The biaxial strain in the (010) plane that brings Zn2SiGeN4 (Pc) to the wanted mean nearest-neighbour distance

The question is at which biaxial strain in the (010) plane the mean nearest-neighbour distance of Zn2SiGeN4 (Pc) reaches 1.827 Å, within 0.002 Å. I answer it with PBEsol calculations in VASP. Keep in mind that the setup allows -3, -1.5, 0, +1.5 and +3 % and nothing else.

The first result, at −3 %, is 1.809 Å. At this point the result is too low, and stretching a crystal usually moves its atoms apart. That points to 0 %, and the run there gives 1.832 Å. The target sits between what −3 % and 0 % give. I run −1.5 %, between them, which gives 1.820 Å. Although 1.827 Å falls between the results for the neighbouring settings −1.5 % and 0 %, neither of them comes within the tolerance, so the search ends without a match. Of the two, 0 % comes closest with 1.832 Å, and interpolating linearly between them puts the target near −0.6 %.

I put all the runs described so far into the following table, in the order I made them.

```
strain (%),mean nearest-neighbour distance (Å)
-3,1.809
0,1.832
-1.5,1.820
```